How the biaxial strain in the (0001) plane sets the density of GaInSbP (P3m1)

Calculations with PBEsol, run in VASP, are used to find the biaxial strain in the (0001) plane that brings the density of GaInSbP (P3m1) to 5.016 g/cm³, allowing 0.020 g/cm³ either way. Only certain settings are open to the calculations here, namely -2.4, -1.2, 0, +1.2 and +2.4 %.

We begin at +1.2 %, which yields 5.110 g/cm³.

So far the value is too high. Since stretching a crystal usually lowers its density, the next setting to try is +2.4 %, which gives 5.016 g/cm³. The result is within the tolerance, so the search finishes after two runs.